Which of 11 crystals of space group C2/m has a density of states near the Fermi level of 0.46 states/eV per atom, within 0.01 states/eV per atom? I calculate the density of states near the Fermi level with r2SCAN+rVV10 in the unnamed plane-wave code, one candidate at a time. The crystal structures had been relaxed with r2SCAN before these calculations.

I already have the mean atomic mass for every candidate, as listed here.

| candidate | mean atomic mass (u) |
|---|---|
| TiNbCN | 41.70 |
| Ge3C | 57.48 |
| In4PIO4 | 68.11 |
| HfCoNiSi2 | 70.46 |
| Hf2TiNbC4 | 68.22 |
| CoW7 | 168.23 |
| W7Mo | 172.85 |
| ZrHfCo4Si4 | 61.78 |
| TaW7 | 183.48 |
| ReW7 | 184.14 |
| AlCuAg | 66.13 |

Earlier results for crystals of space group C2/m show that those with a higher mean atomic mass mostly have a higher density of states near the Fermi level. I used this to choose among the candidates.

I start with AlCuAg, whose density of states near the Fermi level comes out at 0.23 states/eV per atom.

Too low, so next comes CoW7 with a higher mean atomic mass of 168.23 u, giving 0.46 states/eV per atom.

This is the crystal I was looking for.